# Searching among films with (100) faces for a target ionisation energy

The question here is which of 11 films with (100) faces has an ionisation energy of 8.255 eV, within 0.200 eV. The ionisation energy is calculated for one candidate at a time with PBEsol in SIESTA. Before these calculations, all structures were relaxed with r2SCAN. Values of the band gap, known from earlier calculations, are collected below for all candidates.

```json
[
  {"candidate": "NbCrO4(100)", "crystal structure": "I-4m2", "film": "7.7 Å", "band gap (eV)": 0.444},
  {"candidate": "HfO2(100)", "crystal structure": "Pca2_1", "film": "10.4 Å", "band gap (eV)": 4.103},
  {"candidate": "Al2Ga3Sb5(100)", "crystal structure": "Imm2", "film": "4.3 Å", "band gap (eV)": 1.239},
  {"candidate": "Cu2GeS3(100)", "crystal structure": "Imm2", "film": "7.5 Å", "band gap (eV)": 0.296},
  {"candidate": "CO2(100)", "crystal structure": "P4_12_12", "film": "8.1 Å", "band gap (eV)": 4.690},
  {"candidate": "Cu2GeSe3(100)", "crystal structure": "Imm2", "film": "4.0 Å", "band gap (eV)": 0.806},
  {"candidate": "LaBC(100)", "crystal structure": "I4mm", "film": "8.0 Å", "band gap (eV)": 0.583},
  {"candidate": "YSc4N5(100)", "crystal structure": "C2/m", "film": "9.3 Å", "band gap (eV)": 0.604},
  {"candidate": "HfNbNO3(100)", "crystal structure": "P2_1", "film": "5.0 Å", "band gap (eV)": 2.279},
  {"candidate": "Pb2SeS(100)", "crystal structure": "P4/nmm", "film": "8.6 Å", "band gap (eV)": 1.105},
  {"candidate": "GeO2(100)", "crystal structure": "rutile", "film": "8.9 Å", "band gap (eV)": 2.097}
]
```

The choice of the next candidate draws on earlier results for films with (100) faces: there, a larger band gap mostly accompanies a higher ionisation energy. For HfO2(100), the first candidate, the ionisation energy comes out as 6.996 eV. Next comes CO2(100), chosen for its larger band gap of 4.690 eV because the last result was too low, and it yields 8.324 eV. Since the result is close enough to the target of 8.255 eV, this is the crystal sought, found after two runs.